Finding the biaxial strain in the (001) plane that gives KNaLi2Se2 (P4mm) the volume per atom I want

To find the biaxial strain in the (001) plane at which KNaLi2Se2 (P4mm) has a volume per atom of 22.731 Å³ (within 0.020 Å³), I ran a series of PBE calculations with Quantum ESPRESSO. We can run the calculation at -2, -1, 0, +1 and +2 % and at no other setting.

The search begins at 0 %, which gives 22.894 Å³.

The value so far is too high, and since stretching a crystal usually gives it more volume, the next setting to try is -1 %, which gives 22.789 Å³.

A straight line through the last two runs reaches the target at about -1.6 %. The nearest available setting is -2 %, which gives 22.730 Å³.

This is close enough to the target of 22.731 Å³, and the search ends after three runs.